The question considered here is the biaxial strain in the (010) plane at which NbInO4 (Cmmm) attains a minimum direct gap of 1.686 eV, with a tolerance of 0.010 eV. Calculations with PBE, carried out in SIESTA, are used to answer it. Calculations are available only at 0, +1.2, +2.4 and +3.6 %.

At 0 %, the starting point, the calculation gives 1.859 eV.

A value that is too high at the very edge of the range leaves only one direction open. Accordingly, +2.4 % is tried next, with a result of 1.680 eV.

This satisfies the tolerance. The search therefore ends, having required two runs in total.

Interpolated between the calculated points, exactly 1.686 eV would be attained at about +2.32 %.